**The mean nearest-neighbour distance of HfCoNiSi2 (I-4m2) as a function of shear strain between [001] and [110]**

The aim is to find the shear strain between [001] and [110] that brings the mean nearest-neighbour distance of HfCoNiSi2 (I-4m2) to 2.363 Å, to within 0.001 Å. Calculations use MACE-MPA-0 in MACE. The available settings are 0, +1.2, +2.4 and +3.6 %, and runs are limited to these.

First, at 0 %: 2.384 Å. Since the opening run used a limiting setting and its value was too high, only one side is left to try. Running +1.2 % next gives 2.377 Å.

A straight line through the last two runs reaches the target at about +3.6 %. The nearest available setting is +3.6 %, which gives 2.363 Å. That is close enough to the target of 2.363 Å, and the search stops here.

The runs described above are listed below in the order they were made.

| strain (%) | mean nearest-neighbour distance (Å) |
|---|---|
| 0 | 2.384 |
| 1.2 | 2.377 |
| 3.6 | 2.363 |